### Tuning the volume per atom of WSe2 (P6_3/mmc) by varying the pressure

Goal: the pressure at which WSe2 (P6_3/mmc) has a volume per atom of 18.80 Å³, within 0.06 Å³. Calculations with PET-OMAD-S+D3(BJ) in UPET. The settings are limited to 0, 1.5, 3 and 6 GPa.

Start at 1.5 GPa, giving 18.45 Å³. The value is too low. Since pressure lowers the volume per atom, the next setting is 0 GPa, which gives 18.83 Å³. The target of 18.80 Å³ is met within tolerance, so the search stops here. By interpolation between runs, 18.80 Å³ itself lies at about 0.12 GPa.